This search varies the pressure for Li (bcc). The target is a density of 1.05 g/cm³, give or take 0.03 g/cm³. The calculations use PBEsol in the unnamed plane-wave code. Runs are possible only at -2, -1, 0, 0.9, 2.1, 4.5, 9, 15 and 22.5 GPa.

A run at −1 GPa comes first. It gives 0.52 g/cm³. So far the result is too low. Since pressure raises the density, the next run uses 2.1 GPa. The result is 0.64 g/cm³. The last two runs, joined by a straight line, hit the target near 12.69 GPa. The closest available setting is 15 GPa, which gives 0.93 g/cm³. Drawing a straight line through the last two results gives about 20.34 GPa. The nearest setting we can use is 22.5 GPa. There the value is 1.04 g/cm³. This falls within the tolerance of the target value, 1.05 g/cm³. The search ends after four runs.